# Target minimum direct gap among crystals of space group C2

This page records a search among 11 crystals of space group C2 for a minimum direct gap of 4.7 eV, with a tolerance of 0.1 eV. Each candidate is calculated in turn with PBE in the unnamed plane-wave code.

The mean atomic mass of all candidates is already available, as shown in the following table.

```
candidate	mean atomic mass (u)
AlInHgSe2O2	76
Si3GeO8	24
ZnSi2SnO7	32
Si2GeO6	25
Si4Se7S	58
ScInN2	47
Sc4Se2SO3	42
B3BiO6	34
Ga3In2N5	51
LaYTa2O8	60
SrAg4SnO4	70
```

The choice is guided by earlier results for crystals of space group C2, in which candidates with a higher mean atomic mass mostly have a smaller minimum direct gap. For ScInN2, the first candidate, the calculated minimum direct gap is 1.8 eV. This is below the target, so we move to a crystal with a lower mean atomic mass, namely Si3GeO8 (24 u), which gives 4.7 eV. That matches the target of 4.7 eV, and the search stops after two runs.